**Choosing the share of V replaced by Hf for a target density of states near the Fermi level in TiV3Mo8 (P-4m2)**

For TiV3Mo8 (P-4m2), we search for the share of V replaced by Hf that gives a density of states near the Fermi level of 0.907 states/eV per atom, with a tolerance of 0.050 states/eV per atom. The calculations use PBEsol in GPAW 26.7.0. The available settings are 0, 33.3, 66.7 and 100 %. Nothing in between can be computed.

At 66.7 %, our first calculation gives 0.740 states/eV per atom. That is too low. One run does not tell us which way to go, so we make a second run at 100 %, which gives 0.615 states/eV per atom. A linear estimate from the last two runs points to about 22 %. We take 33.3 %, the closest available setting, and get 1.001 states/eV per atom. No available setting hits the target. The settings 33.3 % and 66.7 % are neighbours, and 0.907 states/eV per atom falls between their results without either coming close enough. The best we have is 33.3 %, which gives 1.001 states/eV per atom. Interpolating linearly between them, the target would be reached at about 45 %.

For reference, here are all of the runs in the order they were carried out.

```json
[
  {"share replaced (%)": 66.7, "DOS within 0.4 eV of the Fermi level (states/eV per atom)": 0.740},
  {"share replaced (%)": 100, "DOS within 0.4 eV of the Fermi level (states/eV per atom)": 0.615},
  {"share replaced (%)": 33.3, "DOS within 0.4 eV of the Fermi level (states/eV per atom)": 1.001}
]
```